# Screening crystals of space group Amm2 that contain chlorine by density

Among 11 crystals of space group Amm2 that contain chlorine, we seek one with a density of 5.801 g/cm³, allowing a deviation of 0.100 g/cm³. Each candidate is calculated separately with rev-vdW-DF2, using VASP. The table below gives the mean atomic mass of each candidate, which was already known before the search began.

```
candidate	mean atomic mass (u)
NaInBrCl	63.3
Ru2Br3Cl3	68.5
InAgBrCl	84.5
Au2ICl	139.1
Tl2ICl	142.8
Ru2I3Cl3	86.1
MoSiN2Cl4	36.7
MgNiN2Cl2	30.3
Co2BrCl5	46.9
Cr3AlCl4O4	32.4
Ag2ICl	94.5
```

Earlier results for crystals of space group Amm2 that contain chlorine show that those with a higher mean atomic mass mostly have a higher density, and this guided the choice of candidates. The search begins with Cr3AlCl4O4, and the calculation gives 3.455 g/cm³. To bring the value up, the search turns to Ru2Br3Cl3, which has a higher mean atomic mass of 68.5 u. Its result is 4.718 g/cm³. From a straight line through the previous two points, the target should correspond to a mean atomic mass of about 99.5 u. The candidate nearest to this is Ag2ICl, with 94.5 u, which gives 6.514 g/cm³. According to a linear estimate based on the last two results, a mean atomic mass of about 84.2 u should meet the target. Of the remaining candidates, InAgBrCl lies closest at 84.5 u, and the calculation returns 5.050 g/cm³. A linear estimate from the last two results suggests a mean atomic mass of about 89.6 u. Among the crystals not yet calculated, Ru2I3Cl3 is the closest, at 86.1 u, and its result is 5.235 g/cm³. The search therefore closed without finding a suitable crystal. Both the rule that guided it and the values obtained so far suggest a mean atomic mass between 86.1 u and 94.5 u, yet none of the candidates still untried lies within those bounds. The value for Ru2I3Cl3, 5.235 g/cm³, was the closest one reached.